For MgCo6Si3Ge3 (P-6m2), I searched for the pressure that gives a mean nearest-neighbour distance of 2.363 Å within 0.001 Å, using PBE in GPAW 26.7.0. Only 0, 1.5, 3 and 6 GPa can be run, and nothing in between.

First run, at 0 GPa: 2.385 Å. Current result: too high. Pressure usually brings the atoms closer together, so the correction points one way, and 3 GPa is the next run. It gives 2.373 Å. From a linear estimate the target lies at about 5.5 GPa, so next is 6 GPa, the closest available. It gives 2.363 Å. The target was 2.363 Å, and this result is within the tolerance, which ends the search.